Among 10 selenium-doped crystals that contain antimony, one with a substitution energy of -0.32 eV is wanted, to within 0.04 eV. The substitution energy is obtained for each candidate in turn with MACE-MPA-0, using MACE 0.3.16. Previous calculations give the distance to the site's neighbours for each of the candidates. These values are set out in the table that follows.

```
candidate,crystal structure,defect,mean distance to neighbours (Å)
Zr2Rh2BiSb,R3m,"Se-doped, cell of 24 atoms",2.7398
In2SbP,R3m,"Se-doped, cell of 28 atoms",2.7707
Bi3SbTe6,–,"Se-doped, sheet, cell of 20 atoms",3.1698
Ga4SnSb2Te,I-42m,"Se-doped, cell of 32 atoms",2.6422
GaInSb2,Cm,"Se-doped, +2% biaxial strain in the (11-20) plane, cell of 36 atoms",2.7469
AlIn2SbP2,P3m1,"Se-doped, cell of 24 atoms",2.7001
Ga7Sb3As4,R3,"Se-doped, cell of 28 atoms",2.6166
AlB2Sb2As,P3m1,"Se-doped, cell of 24 atoms",2.2983
Ga2In3Sb3As2,Cm,"Se-doped, cell of 30 atoms",2.7041
AlGa3Sb4,P3m1,"Se-doped, cell of 32 atoms",2.6558
```

Previous work on selenium-doped crystals that contain antimony shows that a larger distance to the site's neighbours usually goes with a lower substitution energy. Within selenium-doped crystals that contain antimony, this serves as a guide when choosing which candidate to calculate.

1. The search starts with Se-doped Ga7Sb3As4, which gives -0.08 eV.
2. Since the result exceeds the target, Se-doped In2SbP is chosen next for its larger distance to the site's neighbours of 2.7707 Å. Its value is -0.75 eV.
3. On a straight line through the two latest results, the target corresponds to a distance to the site's neighbours of about 2.6718 Å. Among the remaining candidates Se-doped AlGa3Sb4 is nearest, with 2.6558 Å. Its value is -0.33 eV.

The search therefore ends here, after three runs, with this crystal as the answer.